There are 11 candidates, all of them crystals of four elements. We want one with a Young's modulus of 346.3 GPa, accurate to 10.0 GPa. The calculations use PET-MAD-S 1.6, run in UPET 0.3.1. Earlier calculations provide one number per candidate, the mean nearest-neighbour distance. The table shows them.

| candidate | structure | mean nearest-neighbour distance (Å) |
|---|---|---|
| GaIn3Sb2As2 | Fmm2 | 2.60 |
| HfTiMo2N4 | P2/m | 2.18 |
| TiTa2MoSi8 | Pmm2 | 2.50 |
| Pd2Bi2TeSe | P2_1 | 2.73 |
| Ga5InSb4As2 | P3m1 | 2.57 |
| In4SbAs2P | P3m1 | 2.63 |
| MgCdHgS3 | P3m1 | 2.50 |
| Zr4HfCN4 | R3m | 2.28 |
| Y3Sc2GaN6 | Cm | 2.24 |
| Sn4TeSe2S5 | Cm | 2.64 |
| ZrTiNb4Si12 | P2 | 2.56 |

Earlier results give us a guide for crystals of four elements. In them, the mean nearest-neighbour distance and the Young's modulus mostly move in opposite directions. So a larger mean nearest-neighbour distance points to a lower Young's modulus.

1. A first calculation for ZrTiNb4Si12 yields a Young's modulus of 302.9 GPa.
2. The last result lies below the target. We pick TiTa2MoSi8, since its mean nearest-neighbour distance of 2.50 Å is smaller. Its result is 178.9 GPa.
3. This is unexpected. The result for TiTa2MoSi8 is further from the target, although its mean nearest-neighbour distance pointed the other way. Other factors besides the mean nearest-neighbour distance must matter. We carry on. We are below the target. We therefore move to a smaller mean nearest-neighbour distance. The candidate Zr4HfCN4 has 2.28 Å and gives 346.4 GPa.

The value matches the target within the tolerance. This crystal is the one sought, found after three runs.